Screening crystals that contain lead by Fermi velocity: a guide for beginners

In this example we have 13 crystals that contain lead and want to find one whose Fermi velocity is 3.78 ×10⁵ m/s, within 0.30 ×10⁵ m/s. The Fermi velocity is calculated for one candidate at a time, using PBEsol in VASP 6.6.1. The table below lists the mean nearest-neighbour distance of all candidates, taken from calculations done earlier.

| candidate | mean nearest-neighbour distance (Å) |
|---|---|
| IrPb (CsCl type) | 2.90 |
| CoPb (CsCl type) | 2.81 |
| Ca2GaPb (Amm2) | 3.01 |
| FeNiHgPb (P4mm) | 2.73 |
| Ni2RuPb (Heusler) | 2.63 |
| RhPb (CsCl type) | 2.88 |
| PbTe (WC type) | 3.25 |
| FeNiAgPb (P4mm) | 2.69 |
| CdPbBi2 (P-4m2) | 3.22 |
| MgZnAgPb (F-43m) | 2.99 |
| InPb (R-3m) | 3.39 |
| NiPbS2 (P-3m1) | 2.50 |
| HgPbTe2 (R-3m) | 3.08 |

Earlier results for crystals that contain lead show that those with a larger mean nearest-neighbour distance mostly have a higher Fermi velocity as well, and we can use this to guide our choice. We begin with HgPbTe2, whose Fermi velocity comes out as 7.06 ×10⁵ m/s. Since the result is too high, the next candidate should have a smaller mean nearest-neighbour distance. CoPb, at 2.81 Å, gives 3.85 ×10⁵ m/s. CoPb meets the target with 3.85 ×10⁵ m/s, so the search ends after two runs.